### On the pressure needed for a given effective electron mass in Rb4PdPtF12 (R-3m)

The question here is the pressure at which Rb4PdPtF12 (R-3m) attains an effective electron mass of 3.269 mₑ, within 0.090 mₑ, and it is answered by calculations with PBE in GPAW 26.7.0. Runs could be performed at 0, 1.5, 3 and 6 GPa and at no other settings.

At 3 GPa, the first run yields 3.840 mₑ. A second run at 1.5 GPa is needed, because the value is too high and one run does not reveal which way to move. It gives 4.330 mₑ.

A straight line through the last two runs reaches the target at about 4.7 GPa. The nearest available setting is 6 GPa, which gives 3.229 mₑ. That result is within the tolerance, and no further runs were needed.

Below, each of the runs described in this section is listed in the order in which it was made.

| pressure (GPa) | electron mass (mₑ) |
|---|---|
| 3 | 3.840 |
| 1.5 | 4.330 |
| 6 | 3.229 |